We calculate the volume per atom of 12 crystals that contain tin one after another, with rVV10 in the unnamed code, until one lands within 0.600 Å³ of 18.556 Å³.

Already known for each candidate is the mean atomic mass, listed here:

```
candidate            mean atomic mass (u)
GaGeSnSbSe5 (P3m1)                  86.41
GeSnO2 (Pmn2_1)                     55.83
TiMo2Sn2S10 (P-3m1)                 53.19
TiSnPb2S6 (Fm-3m)                   77.33
TiSnSe4 (Pmn2_1)                    80.41
Mo3GeSnC3 (P3m1)                    64.40
SnO (Cmce)                          67.35
W2Sn2TeSe3S4 (P3m1)                 91.49
GeSnBi2Sb2S8 (R3m)                  79.24
SnSb2Te2Se2 (R3m)                  110.77
SnTe (rock salt)                   123.16
Ba3Ti2SnO9 (Cmm2)                   51.36
```

The choice follows a trend seen in earlier results for crystals that contain tin. Those with a higher mean atomic mass mostly have a larger volume per atom.

The first calculation treats TiSnSe4 and yields 25.216 Å³. The result exceeds the target. We move to a lower mean atomic mass and pick GeSnO2 (55.83 u), which gives 18.684 Å³. This is the crystal sought. The search takes two runs in all.